This section determines the pressure at which the mean nearest-neighbour distance of RhO2 (rutile) reaches 1.951 Å, within 0.002 Å. The question is answered by calculations with PBE in VASP 6.6.1. The set of permitted settings comprises 0, 1.5, 3 and 6 GPa and nothing beyond these.

An initial calculation at 6 GPa yields 1.945 Å. The result so far is too low. The relation that pressure usually brings the atoms closer together determines the side on which the search continues, and the calculation at 1.5 GPa yields 1.959 Å.

A straight line through the last two runs reaches the target at about 4.1 GPa. The nearest available setting is 3 GPa, which gives 1.954 Å. Although the results for the adjacent settings 3 GPa and 6 GPa enclose the target of 1.951 Å, both lie outside the tolerance. Of the two, 3 GPa gives the closer value, 1.954 Å. On a linear interpolation the target would be reached at about 4.0 GPa.